### Which of the crystals that contain niobium has the required maximum zone-centre phonon frequency without LO shift

Problem: find one of 8 crystals that contain niobium with a maximum zone-centre phonon frequency without LO shift of 645.9 cm⁻¹, allowing 10.0 cm⁻¹. Calculations use PET-OMat-S in UPET, one candidate at a time. For all candidates, the mean atomic mass is available beforehand:

| candidate | structure | mean atomic mass (u) |
|---|---|---|
| ZrNb4N5 | C2/m | 53.29 |
| NbPbO3 | cubic perovskite | 69.62 |
| NbCr4C5 | R-3m | 36.09 |
| HfTa2NbN4 | Pmm2 | 86.17 |
| Nb3Al3Ru2 | Pmm2 | 70.23 |
| Ti2NbRu3 | P4/mmm | 81.97 |
| TaNb2CN2 | Imm2 | 67.80 |
| TaNb4C5 | R-3m | 61.26 |

The choice is guided by a trend seen in earlier results for crystals that contain niobium: a higher mean atomic mass mostly comes with a lower maximum zone-centre phonon frequency without LO shift.

The first candidate is Nb3Al3Ru2. Its maximum zone-centre phonon frequency without LO shift comes out as 335.7 cm⁻¹. This is too low, so a crystal with a lower mean atomic mass is tried next: ZrNb4N5, whose mean atomic mass is 53.29 u. It gives 587.8 cm⁻¹. The result is below target, so a lower mean atomic mass is called for. NbCr4C5 has 36.09 u and comes out at 645.5 cm⁻¹. The search therefore ends with this crystal.